I was looking for one among 11 crystals that contain cobalt with a Young's modulus of 202.5 GPa, to within 4.0 GPa. Each candidate was calculated in turn in SevenNet 0.13.0 using SevenNet-l3i5. Earlier calculations had given the volume per atom for every candidate, listed below.

| candidate | structure | volume per atom (Å³) |
|---|---|---|
| MnCoNi6 | P4/mmm | 11.07 |
| CoNi2Pt3 | C2/m | 13.58 |
| Mn3GaCo3Pb | P4mm | 13.26 |
| Co3IrSi4 | R3 | 11.62 |
| Co2NiAg | I4/mmm | 12.67 |
| Mn3CoNiPt | P4mm | 13.16 |
| Co2NiRuSi8 | P2/m | 13.45 |
| TaCo3Ru3Mo | Pm | 13.32 |
| TaNb3Co8 | R3m | 12.77 |
| TiCo2RuSi8 | P4/mmm | 14.36 |
| FeCo4Ni3 | P-6m2 | 10.88 |

Among crystals that contain cobalt, earlier results showed volume per atom and Young's modulus mostly moving in opposite directions: a larger volume per atom usually meant a lower Young's modulus. This guided the choice.

1. I started with Co2NiAg, which gave 174.6 GPa.
2. That was too low, so I took a crystal with a smaller volume per atom next: Co3IrSi4, with a volume per atom of 11.62 Å³. It gave 182.8 GPa.
3. Too low, so I moved to a smaller volume per atom and tried MnCoNi6, whose volume per atom is 11.07 Å³. The result was 223.7 GPa.

After three runs, I stopped the search with nothing found. The target was 202.5 GPa. The results and the search rule put the wanted volume per atom between 11.07 Å³ and 11.62 Å³, and no candidate left untried had a volume per atom there. The nearest we got was Co3IrSi4, with 182.8 GPa.